We want to find the isotropic strain that brings the pressure of Zn (hcp) to 7.0 GPa, with a tolerance of 0.8 GPa, using PBEsol calculations in the unnamed plane-wave code. We are restricted to the settings -3, -2.5, -2, -1.5, -1, -0.5, +0.5, +1, +1.5, +2, +2.5 and +3 %, and no other runs can be performed.

We begin at +2 % and obtain -4.7 GPa. So far the value is too low. Since compressing the lattice raises the pressure, the next setting should lie on the side that corrects this, and we therefore try +1 %, which gives -2.6 GPa. The straight line through the two latest runs meets the target at about -3.57 %. Taking the nearest available setting, -3 %, we find 10.8 GPa. If the last two results are joined by a straight line, the target falls at about -1.87 %. We calculate at -2 %, the available setting nearest to it, and get 6.6 GPa. The result is within the tolerance of the target, so we stop here, having made four runs.

The table below lists all the runs described above, in the order in which they were made.

| strain (%) | pressure (GPa) |
|---|---|
| 2 | -4.7 |
| 1 | -2.6 |
| -3 | 10.8 |
| -2 | 6.6 |